Target: a maximum zone-centre phonon frequency without LO shift of 308.0 cm⁻¹, within 20.0 cm⁻¹, among 13 crystals of three elements. Each candidate is calculated separately with SevenNet-l3i5+D3(BJ) in SevenNet. We already have the mean nearest-neighbour distance for all candidates from earlier calculations:

```
candidate              mean nearest-neighbour distance (Å)
AlCuF4 (Cmmm)                                        1.872
Zr3HfO8 (I-42m)                                      2.076
Sc5AlN6 (P2/m)                                       2.180
ZnSn2O3 (Cmm2)                                       2.094
MgTiO3 (P4mm)                                        1.885
NbRhPb (half-Heusler)                                2.701
HgPb2I6 (P3m1)                                       3.174
ScInTe3 (Cm)                                         2.887
GaCuBr4 (C2/m)                                       2.573
LuScF6 (P-3m1)                                       2.145
SrZn3O4 (R-3m)                                       2.224
Al4BiAs3 (P3m1)                                      2.502
Zr4HfO10 (I4/mmm)                                    2.209
```

For crystals of three elements, previous results show the maximum zone-centre phonon frequency without LO shift is mostly lower where the mean nearest-neighbour distance is larger. We use this to pick the next candidate. Starting with MgTiO3, the calculated maximum zone-centre phonon frequency without LO shift is 820.8 cm⁻¹. Too high. Going to a larger mean nearest-neighbour distance, I picked NbRhPb (2.701 Å), which gives 159.0 cm⁻¹. A straight line through the last two results puts the target at a mean nearest-neighbour distance of about 2.517 Å. Among the remaining candidates, Al4BiAs3 comes nearest, at 2.502 Å. It gives 345.3 cm⁻¹. A linear estimate from the two most recent results suggests a mean nearest-neighbour distance of approximately 2.542 Å. The nearest remaining candidate is GaCuBr4, with 2.573 Å, which yields 206.8 cm⁻¹. Nothing found after four runs. The goal was 308.0 cm⁻¹, and the results point to a mean nearest-neighbour distance somewhere between 2.502 Å and 2.573 Å. No candidate left to try sits in that range. The nearest value came from Al4BiAs3, with 345.3 cm⁻¹.